## PbS (Cmcm): finding the pressure that gives the wanted change in volume per atom

At what pressure does the change in volume per atom of PbS (Cmcm) reach -10.802 %, within 0.400 %? We answer this with rev-vdW-DF2 calculations in VASP. Keep the available settings in mind. They are 2, 4, 6 and 8 GPa, and nothing in between.

First run: at 2 GPa, we get -4.564 %. The first run sat at one end of the settings, and the value was too high. There is nowhere to go but the other way. So the next run uses 4 GPa, which gives -7.893 %.

The linear estimate from the last two runs is about 5.7 GPa. The nearest setting is 6 GPa. There we get -10.560 %. Good, that is within the tolerance. No more runs are needed.